## Finding the pressure at which Cd2SnTeSe2 (P3m1) reaches a target lattice parameter c

For Cd2SnTeSe2 (P3m1), which pressure brings the lattice parameter c to 10.203 Å, within 0.020 Å? We calculate it with PET-OMat-S, using UPET 0.3.1. The available runs are at 0, 1.5, 3 and 6 GPa only.

The first calculation is at 0 GPa, and it gives 10.378 Å. So far the result is too high. The physics helps here: pressure usually shortens the lattice parameters. Following that, we run 1.5 GPa and obtain 10.280 Å.

Fit a straight line to the last two results and the target lands at roughly 2.7 GPa. At 3 GPa, the nearest setting, we get 10.195 Å. That is within the tolerance, so the search stops here.